# Selection among films with (100) faces that contain oxygen of a crystal with a prescribed electron affinity

One of 11 films with (100) faces that contain oxygen with an electron affinity of 4.19 eV, within a tolerance of 0.10 eV, is sought. The candidates are calculated in turn with HSE06, using VASP 6.6.1. Relaxation of the crystal structures had been carried out with PBE before the present calculations were made.

From earlier calculations, the band gap is known for each of the candidates. The table below gives these values.

| candidate | crystal structure | film | band gap (eV) |
|---|---|---|---|
| SnSiO4(100) | I-4 | 8.0 Å | 4.74 |
| Ga3InO6(100) | – | 12 Å, In at the surface | 3.56 |
| SiGeO4(100) | P2_1 | 13.2 Å | 2.71 |
| ZrTiO4(100) | – | 8 Å, O at the surface | 4.53 |
| ZrHfO4(100) | I-4m2 | 8.0 Å | 5.53 |
| SrZrO3(100) | Pnma | 11.8 Å | 5.15 |
| ScAlO3(100) | C2/m | 12.5 Å | 6.06 |
| SnO2(100) | rutile | 7.2 Å | 2.86 |
| ZrO2(100) | P4_2/nmc | 16.3 Å | 5.00 |
| Si3Se2O4(100) | – | 8 Å, Se at the surface | 4.61 |
| SrBiBrO2(100) | Cmcm | 11.7 Å | 2.72 |

Among films with (100) faces that contain oxygen, earlier results indicate that the electron affinity is mostly smaller where the band gap is larger. The candidates are selected with this in mind.

For the first candidate, SiGeO4(100), the calculation gives 5.11 eV. A crystal with a larger band gap is needed because the last value is too high. The choice falls on Ga3InO6(100) (band gap 3.56 eV), which gives 4.22 eV. This crystal is therefore the one that was sought, and the search ends.